Calculations with PBE in GPAW are used to find, among 15 crystals of space group P-3m1, one with a maximum atomic spin moment of 1.89 μB within 0.10 μB. Each calculation treats a single candidate. Before these calculations, the structures were relaxed with PBEsol.

Earlier calculations provide the density of states near the Fermi level for all candidates. These values are collected below.

| candidate | DOS within 0.2 eV of the Fermi level (states/eV per atom) |
|---|---|
| Co2Cu | 0.72 |
| MnFe3Co2 | 0.95 |
| SrMn2As2 | 0.36 |
| CaMn2Se3 | 0.23 |
| CoCuPd | 0.92 |
| NiCu | 1.11 |
| Fe3Co2Ni | 1.19 |
| LuScMn2O6 | 0.13 |
| K2IrF6 | 0.76 |
| CaMn2Te3 | 0.32 |
| CrPtTe2 | 0.64 |
| CrPtTe4 | 0.30 |
| NiPd | 1.93 |
| CoNiPd | 1.21 |
| MnFeTe2 | 0.59 |

Earlier results for crystals of space group P-3m1 show that those with a higher density of states near the Fermi level mostly have a smaller maximum atomic spin moment. This guides the choice of the next candidate.

The first candidate is SrMn2As2, whose maximum atomic spin moment comes out as 3.38 μB. The value lies above the target. Choosing a higher density of states near the Fermi level, the next candidate is MnFe3Co2 at 0.95 states/eV per atom, giving 2.57 μB. Being above the target, the result points to a crystal with a higher density of states near the Fermi level. For CoNiPd, with 1.21 states/eV per atom, the calculation gives 1.82 μB. This crystal is therefore the one sought, and the search ends.